Screening crystals that contain silicon for a given minimum direct gap

Which of the 11 crystals that contain silicon has a minimum direct gap of 1.9 eV, to within 0.1 eV? Calculations with mBEEF in VASP answer this, taking one candidate at a time. Earlier calculations give the following values of mean nearest-neighbour distance for the candidates.

| candidate | structure | mean nearest-neighbour distance (Å) |
|---|---|---|
| MgSiAsP | I2_12_12_1 | 2.3521 |
| SiGe3 | P-4m2 | 2.4167 |
| SiC | wurtzite | 1.8771 |
| CdSiAs2 | I-42d | 2.4344 |
| CaSiAsP | I2_12_12_1 | 2.4276 |
| MgCu2SiS4 | I-42m | 2.2192 |
| ZrSiO4 | F-43m | 1.6694 |
| TiSiO4 | I-4m2 | 1.7911 |
| Si7Ge | R3m | 2.3482 |
| Si7Sn | R3m | 2.3686 |
| Cd2SiSnP4 | I-4 | 2.3672 |

In earlier results for crystals that contain silicon, the minimum direct gap mostly falls as the mean nearest-neighbour distance rises: a larger mean nearest-neighbour distance goes with a smaller minimum direct gap. The candidates are chosen accordingly.

The first candidate is TiSiO4, with a minimum direct gap of 2.9 eV.

Too high. Next: SiC, with a larger mean nearest-neighbour distance (1.8771 Å). Result: 4.6 eV.

The result for SiC runs counter to the expected trend and moves away from the target, which shows that more than the mean nearest-neighbour distance is involved. Further candidates are calculated. Since the value lies above the target, CdSiAs2 is chosen for its larger mean nearest-neighbour distance of 2.4344 Å. It yields 1.2 eV.

From a straight line through the two latest results, the mean nearest-neighbour distance sought is about 2.3197 Å, so Si7Ge, whose mean nearest-neighbour distance of 2.3482 Å is nearest among those remaining, is calculated next. It gives 1.9 eV.

The tolerance is met, and this crystal is the one looked for. The search took four runs.